## A search of crystals that contain lithium for a given longitudinal speed of sound

Among 11 crystals that contain lithium, which has a longitudinal speed of sound of 2.835 km/s, within 0.200 km/s? We calculate the longitudinal speed of sound for one candidate after another with AM05 in SIESTA 5.4.2. For all candidates, the mean atomic mass is available beforehand:

```
candidate     structure  mean atomic mass (u)
LiLa3        Cu3Au type                 105.9
LiAlSi     half-Heusler                  20.7
LiBiF6              R-3                  41.2
LiH           rock salt                   4.0
Li2TaNbO6            R3                  38.4
LiAl5S8           F-43m                  28.5
LiBiCl6             R-3                  53.6
CsLiCrO4          F-43m                  36.5
LiAl              Fd-3m                  17.0
LiLaCdSb2          Pmmm                 100.4
LiAg7             Fm-3m                  95.3
```

Among crystals that contain lithium, a higher mean atomic mass mostly goes with a lower longitudinal speed of sound, according to earlier results. The search uses this rule.

The first run concerns LiAl and gives 7.727 km/s. The value exceeds the target, so the choice moves to a higher mean atomic mass. LiAg7 (95.3 u) gives 3.951 km/s. This result is too high. A crystal with a higher mean atomic mass is tried next. That is LiLa3, with a mean atomic mass of 105.9 u. It gives 2.650 km/s. The result meets the target of 2.835 km/s, so this is the crystal that was looked for.